**A hunt through crystals that contain fluorine for a given formation energy**

Candidate by candidate, r2SCAN calculations in VASP test 13 crystals that contain fluorine for a formation energy within 0.060 eV/atom of -2.539 eV/atom.

Below, each candidate appears with its known mean atomic mass.

<table>
<tr><th>candidate</th><th>mean atomic mass (u)</th></tr>
<tr><td>Cs2ClF (R-3m)</td><td>80.1</td></tr>
<tr><td>Cs2PbClF6 (Fm-3m)</td><td>62.2</td></tr>
<tr><td>BiF3 (Fm-3m)</td><td>66.5</td></tr>
<tr><td>Cu2ClF (P4/mmm)</td><td>45.4</td></tr>
<tr><td>CsRbSnI5F (Imm2)</td><td>110.1</td></tr>
<tr><td>SrHF (P4/nmm)</td><td>35.9</td></tr>
<tr><td>TlCoF3 (P4/mmm)</td><td>64.1</td></tr>
<tr><td>BaAgF6 (R-3m)</td><td>44.9</td></tr>
<tr><td>ZrNF (half-Heusler)</td><td>41.4</td></tr>
<tr><td>ScAuF4 (R-3m)</td><td>53.0</td></tr>
<tr><td>Cs3HF2 (Immm)</td><td>73.0</td></tr>
<tr><td>ScF3 (ReO3 type)</td><td>25.5</td></tr>
<tr><td>Ba2NF (R-3m)</td><td>76.9</td></tr>
</table>

Earlier data on crystals that contain fluorine suggest that the mean atomic mass and the formation energy rise together: a higher mean atomic mass mostly comes with a higher formation energy. The choice of candidates follows this.

We begin with CsRbSnI5F, which gives -1.463 eV/atom. Too high. We turn to Cs2ClF, whose mean atomic mass is lower at 80.1 u, and obtain -2.527 eV/atom. This crystal fits the target, and the search finishes after two runs.